Sought is the one among 11 crystals that contain tellurium whose effective hole mass equals 0.573 mₑ within 0.020 mₑ. Each candidate is calculated in turn with PBE using VASP.

The table below lists the band gap of each candidate, taken from earlier calculations.

| candidate | structure | band gap (eV) |
|---|---|---|
| NaLaTeSe | R3m | 1.7 |
| LiBiTe2 | R3m | 0.7 |
| Ga2Tl2Te3Se | Pma2 | 0.5 |
| ScGaSb2Te5Se | Pm | 0.5 |
| Zn4Cd4Te7S | Cm | 0.5 |
| Mg2ZnCd3Te6 | C222 | 1.2 |
| Zn4TeSe2S | I-4 | 1.2 |
| Y4TeSeO4 | Cmmm | 1.6 |
| Mg4TeSe2S | Pm | 1.8 |
| Pb3TeSe2 | Immm | 0.4 |
| Pb4Te3Se | P3m1 | 1.0 |

Earlier results for crystals that contain tellurium show that those with a larger band gap mostly also have a larger effective hole mass. This guides the choice of candidates.

A first calculation, for Zn4Cd4Te7S, yields an effective hole mass of 0.155 mₑ. The next candidate, NaLaTeSe, has a larger band gap (1.7 eV), as the last result was too low. It gives 0.645 mₑ. According to a straight line through the last two results, the target corresponds to a band gap near 1.5 eV. Y4TeSeO4, whose band gap of 1.6 eV is closest among those left, yields 0.556 mₑ. Since the result falls within the tolerance of the target, this crystal is the answer and the search ends.